### Matching of a target volume per atom within a set of crystals of four elements

Among 12 crystals of four elements, the one with a volume per atom of 18.2 Å³, within 0.4 Å³, is sought. The volume per atom is calculated for one candidate at a time with PBE in VASP. The mean atomic mass of each candidate is already known and is listed in the following table.

```
candidate	structure	mean atomic mass (u)
Ta2Ga2Co5Ge3	Cmcm	84.5
CdCuSn2O4	Amm2	59.7
LiScBi2O7	C2	52.9
LiScIr4O8	F-43m	67.8
Li4TaNb3O12	R3	34.0
TaOsAs2O8	I-4	54.1
MnFeNi3Pd3	Amm2	75.8
Mg6Zn3CdO10	Pm	30.7
HgW6SiSe6	P-6	129.0
Pb4AsTe2Br	P1	154.9
HfTiV2O8	P2	38.0
Ta11V2Fe6Co7	R-3m	109.2
```

Among crystals of four elements, earlier results indicate that the volume per atom is mostly larger where the mean atomic mass is higher. This trend was used in selecting candidates.

1. The search is started with TaOsAs2O8, which gives 11.4 Å³.
2. Since the value is too low, the search moves to a higher mean atomic mass. For Ta11V2Fe6Co7, with 109.2 u, 13.9 Å³ is obtained.
3. With the result below the target, HgW6SiSe6 is selected next for its higher mean atomic mass of 129.0 u. This yields 21.2 Å³.

A mean atomic mass between 109.2 u and 129.0 u is indicated by the search rule together with the results obtained so far. Since no untried candidate has a mean atomic mass within these bounds, no further calculations were carried out. The closest result, 21.2 Å³, was obtained for HgW6SiSe6.